Here, 10 crystals of four elements are candidates. One of them should have a minimum direct gap of 1.953 eV, within 0.090 eV. The candidates are calculated one by one with PBE, using GPAW.

Earlier calculations give the following values of formation energy for the candidates.

<table>
<tr><th>candidate</th><th>structure</th><th>formation energy (eV/atom)</th></tr>
<tr><td>LaLuMgO4</td><td>I4mm</td><td>-3.02</td></tr>
<tr><td>Mg2ZnCdO4</td><td>P4mm</td><td>-1.84</td></tr>
<tr><td>ZrHfTi2O8</td><td>P2</td><td>-3.22</td></tr>
<tr><td>Ca2NbAlS6</td><td>R3</td><td>-1.38</td></tr>
<tr><td>KAs4BrO6</td><td>P6/mmm</td><td>-1.30</td></tr>
<tr><td>LaYCu2O4</td><td>C2/m</td><td>-2.33</td></tr>
<tr><td>ScInCdO4</td><td>Imma</td><td>-2.12</td></tr>
<tr><td>V4Co4Si3Sn</td><td>P-43m</td><td>-0.42</td></tr>
<tr><td>CsRbClF</td><td>P4mm</td><td>-2.27</td></tr>
<tr><td>ZnPb3Se2S2</td><td>I4/mmm</td><td>-0.45</td></tr>
</table>

Earlier results for crystals of four elements show that those with a higher formation energy mostly have a smaller minimum direct gap. This is used to guide the choice.

For ZnPb3Se2S2, taken first, a minimum direct gap of 0.242 eV is found.

The value is too low. The next candidate, Mg2ZnCdO4, has a lower formation energy (-1.84 eV/atom). For it, 1.762 eV is obtained.

By a linear estimate, a formation energy of about -2.01 eV/atom is needed. The closest remaining candidate is ScInCdO4 (-2.12 eV/atom). The result is 1.948 eV.

This crystal meets the requirement. The search is finished after three runs.